We want the strain along [1-100] under uniaxial stress at which Al5GaN6 (P31m) has a maximum zone-centre phonon frequency without LO shift of 709.42 cm⁻¹. A deviation of up to 0.60 cm⁻¹ is acceptable. The calculations use PBE in VASP. Runs are available only at -1, -0.5, 0, +0.5 and +1 %.

The first run, at -0.5 %, gives 712.36 cm⁻¹.

We are above the target. To learn the direction, a second run is needed. At +0.5 % it gives 706.07 cm⁻¹.

Draw a straight line through the last two results. It meets the target near -0.03 %. We run the nearest setting, 0 %, and get 709.09 cm⁻¹.

The result is close enough to 709.42 cm⁻¹. The search is complete after three runs.